Finding the biaxial strain in the (001) plane at which Li4CoF7 (F-43m) reaches a target volume per atom

For Li4CoF7 (F-43m), which biaxial strain in the (001) plane brings the volume per atom to 12.25 Å³? We accept a result within 0.01 Å³. Calculations are done with PBE, using VASP. The available settings are -0.75, 0, +0.75 and +1.5 %. No other values can be run.

The search begins at 0 %, where the value is 12.20 Å³. So far the value is too low. Physics helps here: stretching a crystal usually gives it more volume. The next run therefore uses +1.5 % and gives 12.28 Å³. A straight line through the last two runs reaches the target at about +0.94 %. The nearest available setting is +0.75 %. It gives 12.25 Å³. The result lies within the tolerance, so the search is over.